Goal: a band gap of 7.091 eV ± 0.020 eV for Si2N2O (Cmc2_1), by varying the biaxial strain in the (001) plane. Calculations: HSE06@PBE, GPAW. Before these calculations, the structures were relaxed using LDA. Only the settings -3, -2, -1 and 0 % are available for runs.

Start at 0 %, which gives 6.647 eV. With the extreme setting the value is too low, which leaves settings on one side only. −2 % comes next and gives 7.002 eV. Going on in the same direction, the run at −3 % gives 7.104 eV. This is within the tolerance of the target, so the search ends.